Matching the minimum direct gap of InPO3 (R3m) to a goal through the strain along [11-20] under uniaxial stress

Using MS2 in VASP, we look for the strain along [11-20] under uniaxial stress that brings the minimum direct gap of InPO3 (R3m) to 1.51 eV, with a tolerance of 0.01 eV. The structures used here come from an earlier relaxation with rev-vdW-DF2. The available settings are limited to -1.5, -0.75, 0, +0.75 and +1.5 %.

The first run, at +0.75 %, gives 1.47 eV. Since the value is too low and one run shows no direction, we add a run at -0.75 %. It comes out at 1.55 eV. Drawing a straight line through the last two results, we expect the target near 0.00 %. We take the closest available setting, 0 %, and get 1.51 eV. This lies within the tolerance around the target of 1.51 eV, and the search stops after three runs.